For GeSnO4 (Cmmm), the strain along [100] under uniaxial stress is sought at which the volume per atom equals 10.90 Å³ to within 0.02 Å³. The runs are done with PET-MAD-S 1.6 in UPET. The available settings are limited to 0, +1.5, +3 and +4.5 %.

The search starts at +1.5 %, which gives 10.78 Å³. So far the value was too low. The next setting, +3 %, lies on the side indicated by the fact that stretching a crystal usually gives it more volume. Its result was 10.89 Å³. This is within the tolerance. The search ends after two runs.